# ScGaP2O8 (P-4): strain normal to the plane as a function of biaxial strain in the (001) plane

For ScGaP2O8 (P-4), the biaxial strain in the (001) plane was sought at which the strain normal to the plane equalled -0.670 % to within 0.100 %. The strain normal to the plane was calculated with PBEsol using the unnamed plane-wave code. Runs were possible only at the following settings: -2, -1, +1 and +2 %.

At -2 %, the initial calculation yielded 1.252 %. The current value was too high, and because a crystal that is stretched in a plane usually gets thinner across it, the search turned to the side this implied. At +1 % the result was -0.611 %. This met the target of -0.670 % within the tolerance, and no further runs were made.